Which of 13 crystals that contain cadmium has a minimum direct gap of 2.358 eV, within 0.100 eV? The minimum direct gap is calculated with PBEsol in ABINIT, one candidate at a time. Earlier calculations give the following volume per atom for the candidates.

| candidate | volume per atom (Å³) |
|---|---|
| MgGa4CdO8 (F-43m) | 10.96 |
| CdHgS2 (P3m1) | 25.11 |
| Al2CdSe4 (I-4) | 25.27 |
| CaMg2CdS4 (Cm) | 24.89 |
| CdMoSiO6 (P312) | 11.15 |
| CdTeO4 (Pmn2_1) | 14.66 |
| CdSO4 (Pmn2_1) | 12.23 |
| ZnCd2Se3 (I-4m2) | 26.12 |
| MgCdSe2 (P3m1) | 27.16 |
| CdSeO4 (Pmn2_1) | 13.50 |
| GaInCdO4 (R3m) | 12.74 |
| CaCdC2O6 (R-3) | 11.75 |
| CdZnS2 (P3m1) | 21.87 |

Earlier results show a pattern for crystals that contain cadmium. Those with a larger volume per atom mostly have a smaller minimum direct gap, which guides the next pick. The first candidate is CaCdC2O6. Its minimum direct gap comes out at 4.415 eV. That is too high, so a crystal with a larger volume per atom is next: CdZnS2, at 21.87 Å³. It gives 1.305 eV. Below the target. A smaller volume per atom is tried with CdTeO4 (14.66 Å³), which gives 1.161 eV. Against the rule of thumb, CdTeO4 moved the result away from the target, so volume per atom alone does not decide. The search continues. To bring the value up, CdSO4 follows, whose volume per atom of 12.23 Å³ is smaller. Result: 3.567 eV. Joining the last two results by a straight line points to a volume per atom of about 13.45 Å³. Among the rest, CdSeO4, at 13.50 Å³, is closest. Its result is 2.327 eV. This crystal is the one looked for, found after five runs.